## Screening crystals that contain calcium for a target effective hole mass

Question: which of 9 crystals that contain calcium reaches an effective hole mass of 1.036 mₑ, to within 0.050 mₑ? Candidates are run one after another with r2SCAN in VASP.

Earlier calculations give the band gap of each candidate, listed below.

\begin{tabular}{lrr}
\hline
candidate & structure & band gap (eV) \\
\hline
CaAg2S2 & P-3m1 & 1.26 \\
Ca2Mg4Bi3As & P3m1 & 1.03 \\
Ca2Mg4Bi3P & P3m1 & 0.96 \\
Ca2MgO3 & P-3m1 & 4.56 \\
Ca2Cl2O & Cmmm & 4.10 \\
Ba2CaSn3O9 & P-3m1 & 1.91 \\
CaMgNF & I-4m2 & 1.31 \\
CaHf2PbO6 & Amm2 & 3.78 \\
CaTeO4 & Cmcm & 2.95 \\
\hline
\end{tabular}

Since earlier results for crystals that contain calcium show a larger band gap mostly going with a larger effective hole mass, the search follows that pattern when choosing candidates.

The search begins with CaAg2S2, at 0.485 mₑ. Since that is too low, we pick Ba2CaSn3O9, whose band gap is larger at 1.91 eV. Its result is 1.044 mₑ. This is the crystal the search was after, found after two runs.